## Finding the thickness of a film with (110) faces that gives PbTe (rock salt) a chosen electron affinity

My aim was to find the thickness of a film with (110) faces for which the electron affinity of PbTe (rock salt) comes to 3.83 eV with an accuracy of 0.02 eV. I did this with HSE06 in the unnamed plane-wave code. All structures were taken from an earlier relaxation with LDA. I could only run the calculations at 4.5, 9, 13.5 and 18.1 Å.

For a starting point I chose 9 Å. This gave 3.66 eV. Since the result was too low and a single run did not show the direction, I ran a second calculation at 4.5 Å, which gave 3.32 eV. To correct the wrong direction of the last step, I ran 13.5 Å next and obtained 3.79 eV. That step was in the right direction, though not large enough, so I kept going to 18.1 Å. There I got 3.83 eV. That is close enough to the target of 3.83 eV, and the search ended after four runs.

For reference, the table gives each of these runs in the sequence I ran them.

```
thickness (Å)  electron affinity (eV)
9                                3.66
4.5                              3.32
13.5                             3.79
18.1                             3.83
```